The aim is to find the biaxial strain in the (001) plane at which SrFeO2 (P4/mmm) has a maximum atomic spin moment of 2.72 μB, within 0.01 μB. The maximum atomic spin moment is calculated with PBEsol in GPAW 26.7.0. The settings at which a run can be performed are 0, +0.8, +1.6 and +2.4 %, and no intermediate values are available.

At +1.6 %, the first calculation yields 2.86 μB. Too high. A second run at +0.8 % is needed to see which way the value moves. It gives 2.79 μB. A straight line through the two latest results gives about 0.00 %. The nearest setting that can be used is 0 %. It gives 2.72 μB. This is within the tolerance of the target, and the search stops after three runs.

The table that follows summarizes every run, in the order in which it was made.

| strain (%) | max. spin moment of an atom (μB) |
|---|---|
| 1.6 | 2.86 |
| 0.8 | 2.79 |
| 0 | 2.72 |